This search looks for the biaxial strain in the (0001) plane at which the minimum direct gap of AlP (wurtzite) comes to 4.04 eV, to within 0.01 eV. GLLB-SC calculations, run in GPAW 26.7.0. Structures were relaxed beforehand with PBEsol. Only -2.25, -1.5, -0.75 and 0 % are open for calculation.

Starting at -1.5 %: 4.15 eV.

Above target. One run does not show which way to go, so -0.75 % is tried next: 4.04 eV. Close enough to the target of 4.04 eV. Search finished.